InAs (zinc blende): finding the share of In replaced by Al that gives a target band gap

The aim is to find the share of In replaced by Al at which the band gap of InAs (zinc blende) reaches 0.93 eV, within 0.10 eV. Calculations with PBEsol in GPAW 26.7.0 are used to answer this. Runs can be performed at 0, 25, 50, 75 and 100 %, and at no settings in between.

At 25 %, the first calculation gives a value of 0.22 eV. As the result is too low and the direction of change is not yet known, we try 50 % next and obtain 0.66 eV. According to a straight line through the previous two runs, the target lies at about 65 %. At 75 %, the setting closest to this, the calculation gives 1.31 eV. Both neighbouring settings, 50 % and 75 %, miss the tolerance, although the target of 0.93 eV lies between their results. The search therefore reports 50 % as the closest, with 0.66 eV. Interpolating linearly between the two results gives an estimate of about 60 %.